## Matching a required transverse speed of sound within a set of crystals of space group C2

Using UPET 0.3.1 at the PET-OMat-S level, I search 14 crystals of space group C2 for a transverse speed of sound of 5.1 km/s, with a tolerance of 0.1 km/s, calculating one candidate at a time.

Earlier calculations give the volume per atom for each candidate, as summarised below.

| candidate | volume per atom (Å³) |
|---|---|
| Cu2B2SeS3 | 14.891 |
| Ga3In2As5 | 26.012 |
| CaMgHN | 13.368 |
| ZrTi2TaSi6Ge2 | 15.425 |
| Cu6HS2Cl | 14.366 |
| Cd2CuAg3Sn2Se8 | 27.949 |
| ZrTi2VSi6Ge2 | 14.931 |
| Zn2Pb2As3P | 26.888 |
| Ti3TaSi4Ge4 | 15.257 |
| Mg3ZnC4N8 | 14.125 |
| In2CoAuSn6 | 24.364 |
| Sc3Al2InN6 | 10.777 |
| In2Cu2Te3S | 28.536 |
| ZrTi2NbSi6Ge2 | 15.451 |

For crystals of space group C2, earlier results indicate that the transverse speed of sound is mostly lower where the volume per atom is larger. This guides my choice.

I begin with Ti3TaSi4Ge4 and find a transverse speed of sound of 3.8 km/s.

Too low. A crystal with a smaller volume per atom comes next, namely Sc3Al2InN6 at 10.777 Å³, which gives 5.1 km/s.

I therefore take this crystal as the one I was looking for, since its result meets the target within the tolerance. In total I made two runs.